# A screen of crystals of two elements for a chosen effective hole mass

The question was which of 9 crystals of two elements had an effective hole mass of 2.44 mₑ, within 0.09 mₑ. We calculated the effective hole mass one candidate at a time, with r2SCAN+D3(BJ) in GPAW. The table shows the band gap of the candidates, as found in earlier calculations.

\begin{tabular}{lr}
\hline
candidate & band gap (eV) \\
\hline
MoS2 (R3m) & 0.978 \\
BeBr2 (Ibam) & 5.949 \\
MgI2 (CdI2 type) & 4.165 \\
InTe (P-6m2) & 0.769 \\
SI2 (rutile) & 1.161 \\
PtO2 (CdI2 type) & 1.643 \\
SO2 (Aea2) & 2.845 \\
Mg2Si (antifluorite) & 0.430 \\
MoSe2 (P6\_3/mmc) & 0.950 \\
\hline
\end{tabular}

We relied on a trend seen in crystals of two elements. Where the band gap was larger, the effective hole mass was mostly larger too. The next candidate was picked on that basis.

First came SO2. Its effective hole mass was 1.88 mₑ. Too low. The next candidate needed a larger band gap. MgI2 had 4.165 eV and gave 0.76 mₑ. Against the rule of thumb, MgI2 took us further from the target. Clearly band gap was not the only factor. The search continued. We are below the target. The next crystal, BeBr2, has a larger band gap (5.949 eV) and gives 2.46 mₑ. This was the crystal we were looking for. The search stopped.